How the strain along [100] under uniaxial stress controls the mean nearest-neighbour distance of AlGa3In2As6 (Cm)

The task is to find the strain along [100] under uniaxial stress at which AlGa3In2As6 (Cm) has a mean nearest-neighbour distance of 2.484 Å, to within 0.001 Å, using calculations with PBEsol in VASP 6.6.1. Only -2, -1, 0, +1 and +2 % are available as settings for the runs, and any answer must be chosen from among them.

Our first run is at −2 %, and it comes out at 2.463 Å.

Our current result is too low, and we know that stretching a crystal usually moves its atoms apart. This tells us which side of the range to search, and the next run, with 0 %, gives 2.477 Å.

The linear estimate based on the last two runs is about +1.0 %. Since +1 % is the nearest setting we have, we run there and find 2.484 Å.

This lies within the tolerance of the target, so the search ends here.